A crystal of required band gap, sought among crystals of space group R3

Which of 10 crystals of space group R3 has a band gap of 5.09 eV, within 0.20 eV? The band gap is calculated for one candidate at a time with r2SCAN in the unnamed plane-wave code. For each candidate, the formation energy has already been calculated. The values are as follows.

```json
[
  {"candidate": "LuAl2GaO6", "formation energy (eV/atom)": -3.049},
  {"candidate": "Nb3V3CoRh", "formation energy (eV/atom)": -0.161},
  {"candidate": "ZrHf3W2N6", "formation energy (eV/atom)": -1.064},
  {"candidate": "YGa3O6", "formation energy (eV/atom)": -2.463},
  {"candidate": "HfTiInCuO6", "formation energy (eV/atom)": -2.548},
  {"candidate": "Mg2Zn3CdO6", "formation energy (eV/atom)": -1.956},
  {"candidate": "Ga7As6P", "formation energy (eV/atom)": -0.467},
  {"candidate": "TiNi4Si3", "formation energy (eV/atom)": -0.435},
  {"candidate": "Sc3InO6", "formation energy (eV/atom)": -3.323},
  {"candidate": "Lu2MgHfO6", "formation energy (eV/atom)": -3.620}
]
```

Earlier results for crystals of space group R3 show that those with a higher formation energy mostly have a smaller band gap. This guides the choice of candidate.

The first calculation, for Ga7As6P, yields 1.15 eV. The value lies below the target, so LuAl2GaO6, whose formation energy of −3.049 eV/atom is lower, is calculated next, giving 5.04 eV. This crystal meets the target within the tolerance and is the one sought, found after two runs.